# Picking a crystal by its minimum direct gap from crystals that contain zinc

One of 10 crystals that contain zinc is wanted whose minimum direct gap is 2.72 eV within 0.08 eV. The minimum direct gap comes from LMBJ runs in VASP, one crystal per run. Geometries come from an earlier relaxation with r2SCAN.

For all candidates, the mean atomic mass is known in advance:

| candidate | mean atomic mass (u) |
|---|---|
| ZnCd3Te4 (P3m1) | 114 |
| BaSrZnP2 (Cmc2_1) | 70 |
| MgZn3O4 (P-4m2) | 36 |
| ZnCd3S4 (P3m1) | 66 |
| MgZn3O4 (R-3m) | 36 |
| ZnBeTe2 (Pmc2_1) | 82 |
| CaZn3O4 (R-3m) | 38 |
| Zn3CdO4 (R-3m) | 47 |
| SrZn2O3 (Immm) | 44 |
| LiZnP (half-Heusler) | 34 |

The mean atomic mass serves as a guide here, since earlier results for crystals that contain zinc show that a higher mean atomic mass mostly comes with a smaller minimum direct gap.

The calculation for BaSrZnP2, the first candidate, yields 1.48 eV. Since that is too low, LiZnP, with a lower mean atomic mass of 34 u, is next. Result: 2.70 eV. It meets the target 2.72 eV, and the search ends with this crystal.